## Tuning the Fermi velocity of CuAg (P3m1) by biaxial strain in the (11-20) plane

Target: a Fermi velocity of 11.854 ×10⁵ m/s for CuAg (P3m1), within 0.008 ×10⁵ m/s. Parameter: biaxial strain in the (11-20) plane. Method: r2SCAN in VASP 6.6.1. Only the settings -2.25, -1.5, -0.75 and 0 % can be run.

The first run, at -2.25 %, gives 11.716 ×10⁵ m/s. Starting from an end setting gave a result that is too low. The search therefore proceeds in the one direction left open, to -1.5 %, where the result is 11.800 ×10⁵ m/s. The linear estimate is -1.02 %. The next run is therefore at -0.75 %, and it gives 11.852 ×10⁵ m/s. The result is within the tolerance, so no further runs are needed. Total: three runs.